## Finding the biaxial strain in the (100) plane that gives Ti2TaAl11Ni2 (P4mm) a wanted mean nearest-neighbour distance

At which biaxial strain in the (100) plane does the mean nearest-neighbour distance of Ti2TaAl11Ni2 (P4mm) reach 2.712 Å, within 0.001 Å? This is answered with PET-OMat-S calculations in UPET. Possible runs are restricted to the settings 0, +1, +2 and +3 %.

A first calculation at 0 % gives 2.706 Å.
So far the result is too low. From physics we know that stretching a crystal usually moves its atoms apart. Following that, the next run is at +1 %, which gives 2.709 Å.
A straight line through the last two runs reaches the target at about +2.0 %. The nearest available setting is +2 %, which gives 2.712 Å.
This meets the target: at +2 % the value is 2.712 Å. The search took three runs.